The aim was to find the biaxial strain in the (111) plane at which the basal-plane lattice thermal conductivity at 300 K of CaS (rock salt) reached 21 W/(m K), within 1 W/(m K). This was done with PET-OMat-S calculations in UPET 0.3.1. Runs were possible at -1.6, -0.8, +0.8 and +1.6 % and at no intermediate or further settings.

At -0.8 %, the first run gave 25 W/(m K).

Too high a value had been obtained, and with only one run the direction was unclear. At +0.8 %, the second run gave 21 W/(m K).

The result lay within the tolerance of the target, so the search for 21 W/(m K) was complete after two runs.